For In5Te3S2 (I4/mmm), the strain along [100] under uniaxial stress is adjusted until the mean nearest-neighbour distance comes to 2.870 Å, within 0.001 Å. The mean nearest-neighbour distance is calculated with PET-MAD-S 1.6 in UPET. Runs are available only at -4.5, -3, -1.5 and 0 %.

The first run, at -4.5 %, gives 2.857 Å. The last result was too low. The next setting was chosen on the side indicated by a known effect. That effect is that stretching a crystal usually moves its atoms apart. With -1.5 %, the value is 2.866 Å. A straight line through the last two runs reaches the target at about -0.2 %. The nearest available setting is 0 %. It gives 2.871 Å. This value lies close enough to the target of 2.870 Å. The search is complete.